## LiLaSb2O7 (I-4m2): biaxial strain in the (001) plane required for a target minimum direct gap

Calculations with LDA in VASP determine at which biaxial strain in the (001) plane the minimum direct gap of LiLaSb2O7 (I-4m2) reaches 0.47 eV within 0.03 eV. The accessible settings are limited to -4.5, -3, -1.5 and 0 %.

The calculation at 0 % comes first and gives 0.35 eV.

The first run, at the limit of the available settings, gave too low a value. Only the settings on one side are left, and −1.5 % is tried next: 0.46 eV. This is within tolerance of the target, and the search ends.